## Screening films that contain molybdenum for a specified density of states near the Fermi level

Find, among 14 films that contain molybdenum, one with a density of states near the Fermi level of 0.867 states/eV per atom within 0.030 states/eV per atom. Each candidate is calculated in turn with r2SCAN in VASP.

Start from mean nearest-neighbour distance, known for each candidate from earlier calculations.

```
candidate,crystal structure,film,mean nearest-neighbour distance (Å)
TaWMo(100),Fmm2,6.4 Å,2.593
WMo5(100),C2/m,3.8 Å,2.450
MoSiGe(010),Fdd2,11.0 Å,2.497
Ta2MoCN2(010),Amm2,13.6 Å,2.042
WMo2(100),Fmmm,7.8 Å,2.597
VMoN2(10-10),P-3m1,4.8 Å,2.021
MoB(001),Cmcm,6.1 Å,2.031
MoAs2(100),C2/m,7.9 Å,2.564
WMoC2(11-20),P-6m2,5.8 Å,2.091
WMoN(100),I-4m2,6.3 Å,2.090
HfNb2MoC4(010),C2/m,6.3 Å,2.085
LiMoC2(11-20),R-3m,6.1 Å,1.974
Mo2SiC(100),Pmn2_1,4.5 Å,2.121
WMo2C3(010),Cm,4.3 Å,2.073
```

Earlier results for films that contain molybdenum show mean nearest-neighbour distance and density of states near the Fermi level mostly rising together: a larger mean nearest-neighbour distance, a higher density of states near the Fermi level. The next candidate is chosen accordingly. The search begins with MoAs2(100), giving 0.615 states/eV per atom. The result is below the target, so we move to a larger mean nearest-neighbour distance and take WMo2(100), at 2.597 Å. Result: 0.886 states/eV per atom. Its value matches 0.867 states/eV per atom within the tolerance, so this is the crystal looked for.